**Search among crystals that contain arsenic for a target elastic constant C33**

This search goes through 9 crystals that contain arsenic to find an elastic constant C33 of 89.3 GPa within 2.0 GPa. The calculations use GFN1-xTB in tblite, one candidate at a time. The table below gives the volume per atom of each candidate. All values come from earlier calculations.

```json
[
  {"candidate": "GaAlAs2 (I-42d)", "volume per atom (Å³)": 22.81},
  {"candidate": "In7As6P (R3)", "volume per atom (Å³)": 27.87},
  {"candidate": "Al5SbAs2P2 (I-4m2)", "volume per atom (Å³)": 22.08},
  {"candidate": "AlGa4InAs6 (P3m1)", "volume per atom (Å³)": 23.71},
  {"candidate": "Ga5SbAs4 (I-4m2)", "volume per atom (Å³)": 25.05},
  {"candidate": "Al2Ga4As5N (P3m1)", "volume per atom (Å³)": 21.34},
  {"candidate": "Ga4SbAsP2 (P-42m)", "volume per atom (Å³)": 24.35},
  {"candidate": "Al3As2P (P6_3mc)", "volume per atom (Å³)": 21.50},
  {"candidate": "Al2AsP (R-3m)", "volume per atom (Å³)": 16.79}
]
```

Among crystals that contain arsenic, a larger volume per atom mostly goes with a lower elastic constant C33. This is known from earlier results. We use it to choose the next candidate.

The first calculation, for AlGa4InAs6, gives 124.8 GPa. Since the value is too high, In7As6P is taken next for its larger volume per atom of 27.87 Å³. The result is 78.9 GPa. Since the value is too low, Ga5SbAs4 is taken next for its smaller volume per atom of 25.05 Å³. The result is 81.7 GPa. The result is below the target. A smaller volume per atom is chosen next: Ga4SbAsP2, with 24.35 Å³, which gives 91.3 GPa. This crystal meets the target within the tolerance. The search is complete.